You want to know which of 14 crystals of space group P-6m2 that contain oxygen comes to a minimum direct gap of 1.3 eV, give or take 0.2 eV. I work through them one at a time with r2SCAN in VASP. These values use structures that I first relax with PBE.

The mean atomic mass is known for all candidates, as listed below.

| candidate | mean atomic mass (u) |
|---|---|
| SnSiO4 | 35.13 |
| ZrSiO4 | 30.55 |
| GaInBi2O6 | 69.85 |
| SiCO4 | 17.35 |
| KZn4SbO3 | 52.26 |
| Al2GaInO6 | 33.45 |
| Na2CdSnO4 | 42.64 |
| SiGeO4 | 27.45 |
| KCaCO3F | 22.60 |
| KZn4PO3 | 42.18 |
| Al2CO | 20.49 |
| Y2GaInO6 | 45.83 |
| GaInCu2O4 | 46.95 |
| KZn4AsO3 | 47.06 |

The choice follows a trend from earlier results for crystals of space group P-6m2 that contain oxygen: a higher mean atomic mass mostly comes with a smaller minimum direct gap.

I start with SiCO4, which gives 6.2 eV. Too high, so I move to a higher mean atomic mass. KZn4SbO3 has 52.26 u and comes out at 0.3 eV. The linear estimate from the last two results points to a mean atomic mass of about 46.34 u. Y2GaInO6 is nearest among those left, with 45.83 u, and comes out at 3.0 eV. A straight line through the last two results puts the target at a mean atomic mass of about 49.88 u. Of the crystals left, KZn4AsO3 comes nearest (47.06 u), and it gives 0.3 eV. Too low, so I move to a lower mean atomic mass. GaInCu2O4 has 46.95 u and comes out at 1.2 eV. This lies within the tolerance, so the search ends with this crystal after five runs.